Which biaxial strain in the (001) plane gives Mg2ScGa3O8 (Cm) the wanted strain normal to the plane?

Here I looked for the biaxial strain in the (001) plane that gives Mg2ScGa3O8 (Cm) a strain normal to the plane of −0.76 %, allowing a deviation of 0.20 %. All runs used PBE in VASP. Keep in mind that we can only run the calculations at -1.5, -0.75, +0.75 and +1.5 %, so the answer has to be one of those settings.

A first run at −1.5 % gives 1.67 %.

The current result is too high, and a crystal that is stretched in a plane usually gets thinner across it. Putting those two together, the next setting to try was −0.75 %. It gave 0.82 %.

From the last two runs, a linear estimate gives about +0.64 %. Taking the nearest available setting, +0.75 %, the result is −0.81 %.

This is close enough to the target of −0.76 %, and the search ends after three runs.